The task is to find the pressure at which Ag (fcc) has a mean nearest-neighbour distance of 2.84 Å, to within 0.01 Å. The answer is sought through EAM calculations in LAMMPS 22 Jul 2025. Calculations are available at the following settings only: 0, 3, 6 and 9 GPa.

At 0 GPa, the starting point, the result is 2.89 Å. The last value was too high, and pressure usually brings the atoms closer together. Accordingly, 3 GPa is tried next and yields 2.87 Å. The change was in the right direction but too small, and 9 GPa, further along, is tried next, giving 2.82 Å. The straight line through the two most recent results meets the target at about 6.6 GPa. The nearest possible setting is 6 GPa, and it gives 2.84 Å. That result lies within the tolerance, and the search is complete.